# Setting the biaxial strain in the (001) plane to obtain a given maximum atomic spin moment for Zr2CrB2 (P4/mbm)

Calculations with PBEsol in VASP 6.6.1 locate the biaxial strain in the (001) plane at which the maximum atomic spin moment of Zr2CrB2 (P4/mbm) comes to 0.969 μB, accepting a deviation of 0.010 μB. All crystal structures are relaxed beforehand with PBE. We compute this quantity only at 0, +1, +2 and +3 %.

At +2 %, the calculation yields 1.038 μB. The value exceeds the target. Since one run does not reveal the direction, we calculate a second point at +1 % and obtain 0.970 μB. With this value inside the tolerance around the target of 0.969 μB, the search concludes.